The aim here is to find the pressure at which Ba4Zr3TiO12 (P4/mmm) has a volume per atom of 13.95 Å³, within 0.03 Å³, using PBEsol calculations in VASP 6.6.1. Calculations can be carried out only at 0, 2, 4, 6 and 8 GPa, so any answer is restricted to these settings.

We start at 0 GPa, which gives 14.14 Å³. At this point the result is too high. It is known that pressure lowers the volume per atom, so the search moves to 2 GPa, obtaining 13.97 Å³. The result is close enough to 13.95 Å³, and the search stops here after two runs.